## Locating a crystal with a given elastic constant C33 among crystals of space group P-3m1

Among 13 crystals of space group P-3m1, the one with an elastic constant C33 of 122 GPa, within 10 GPa, is sought. The elastic constant C33 is calculated for one candidate at a time, with PET-OMAD-S in UPET. Earlier calculations give the following values of formation energy for the candidates.

| candidate | formation energy (eV/atom) |
|---|---|
| Sr2CaBi2 | -0.8800 |
| ZrV2N3 | -1.3839 |
| Ir3Si2 | -0.6412 |
| ZrHf2C2N | -1.3698 |
| Si2Sn | 0.1641 |
| NbMo3N4 | -0.7558 |
| ZnPtGe2 | -0.2211 |
| Al2InPt | -0.4265 |
| AgPtBi2 | -0.1411 |
| ZrTa5C6 | -0.7569 |
| MgZn2N2 | -0.2885 |
| Ge2Pb | 0.2041 |
| Zr2VC3 | -0.7408 |

Among crystals of space group P-3m1, a higher formation energy has mostly been found together with a lower elastic constant C33. The choice of candidates is guided by this. First, Ir3Si2 is calculated. The result is 284 GPa. This is too high. So a crystal with a higher formation energy is taken next: ZnPtGe2, with -0.2211 eV/atom. It gives 211 GPa. Too high a value is found. Next comes Si2Sn, whose formation energy is higher, at 0.1641 eV/atom. The result is 125 GPa. This is the crystal that was looked for, and the search ends.